### Matching a required transverse speed of sound within crystals that contain manganese

This memo covers a search through 10 crystals that contain manganese for a transverse speed of sound of 3.141 km/s, with a tolerance of 0.070 km/s. I run PET-OMat-S calculations in UPET 0.3.1 on one candidate at a time. Earlier calculations give the volume per atom for each candidate, as follows.

| candidate | structure | volume per atom (Å³) |
|---|---|---|
| MnGeO3 | R3c | 10.377 |
| TiMnRh2 | Heusler | 14.484 |
| NaMnAs | P4/nmm | 18.620 |
| MnFe6Pt | Cmmm | 12.069 |
| MnFe3Ni2Pt2 | Pmmm | 12.817 |
| MnCoSb | I-4m2 | 16.383 |
| Mn6Ga2CN | P4/mmm | 10.869 |
| Li2MgMnPd4 | R-3m | 14.563 |
| Mn4BC | P4/mcc | 8.706 |
| TiMnAl2O6 | R3 | 9.924 |

Earlier results for crystals that contain manganese show that those with a larger volume per atom mostly have a lower transverse speed of sound. This relation guides the choice among the candidates. First run: MnCoSb, giving 2.313 km/s. That is too low, so the next candidate should have a smaller volume per atom. I chose MnFe3Ni2Pt2, whose volume per atom is 12.817 Å³. It gives 2.518 km/s. The value lies below the target, which points to a smaller volume per atom. The next candidate is MnGeO3, with 10.377 Å³, and it yields 4.013 km/s. A straight line through the last two points gives a target volume per atom of roughly 11.800 Å³. Among those left, MnFe6Pt is closest at 12.069 Å³, and its result is 2.579 km/s. From the last two runs, a straight line reaches the target at a volume per atom of about 11.406 Å³. I took Mn6Ga2CN (10.869 Å³), the nearest one left, and got 3.180 km/s. That is within tolerance of the target, so this is the crystal the search was for.